The task is to find the biaxial strain in the (001) plane that gives GaInAs2 (P-4m2) a band gap of 0.285 eV. The result may differ from the target by 0.004 eV. Each run uses r2SCAN in VASP. The only settings that can be computed are -0.8, 0, +0.8 and +1.6 %.

A first calculation at -0.8 % yields 0.314 eV.

With the starting setting at the edge of what is available and its result above the target, the search can only proceed in one direction. It moves to +0.8 %, where the calculation returns 0.258 eV.

A straight line through the two latest runs suggests about +0.03 %. The run is made at 0 %, the closest available setting. It gives 0.287 eV.

This is within the tolerance of the target. The search stops here.